Which of 14 crystals that contain palladium has an elastic constant C44 of 96 GPa, within 4 GPa? The elastic constant C44 was calculated for one candidate at a time with MACE-MPA-0 in MACE. The volume per atom of each candidate is known from earlier calculations and is listed in the table below.

| candidate | structure | volume per atom (Å³) |
|---|---|---|
| PdTe2 | Pa-3 | 25.07 |
| HfCoPdSi2 | I-4m2 | 14.54 |
| Ni7Pd | Fm-3m | 11.56 |
| Au2PdSn | Heusler | 18.59 |
| FeNi2Pd | P4/mmm | 12.48 |
| Cu3Pd3Sn2 | R-3m | 15.51 |
| FePd2Rh | Heusler | 14.92 |
| FeCoPd2 | I-4m2 | 13.76 |
| Pd3Pt | Cu3Au type | 15.42 |
| Pd4Mo | I4/m | 15.29 |
| PdS | P4_2/mmc | 19.34 |
| Ni3Pd | Cu3Au type | 12.13 |
| CoNi3Pd4 | R3m | 13.39 |
| LuZnAlPd | F-43m | 17.56 |

The selection is guided by earlier results for crystals that contain palladium: in these, a larger volume per atom mostly goes with a lower elastic constant C44.

1. The search begins with FeNi2Pd, which gives 123 GPa.
2. As the result exceeds the target, the search moves to a larger volume per atom. The next candidate, HfCoPdSi2 (14.54 Å³), yields 75 GPa.
3. Linear estimate from the last two points: target at a volume per atom of about 13.64 Å³. Closest remaining candidate: FeCoPd2, at 13.76 Å³. Result: 97 GPa.

The result falls within the tolerance, so this crystal is the one that was looked for, and the search ends after three runs.